The task is to locate the biaxial strain in the (001) plane for which the in-plane stress of Sc3GaInN5 (Cm) equals 3.989 GPa, with a tolerance of 0.800 GPa. All runs use PET-OMat-S in UPET. Calculations are available only at -2.4, -1.2, +1.2 and +2.4 %, so the question can be answered only for these settings.

A first calculation is made at −1.2 % and gives −4.137 GPa.
It is known that more stretching needs more tensile stress. With the current value too low, the search therefore continues at +2.4 %, where the result is 6.452 GPa.
A straight line through the last two runs reaches the target at about +1.6 %. The nearest available setting is +1.2 %, which gives 3.688 GPa.
With this value inside the tolerance, no further runs are needed.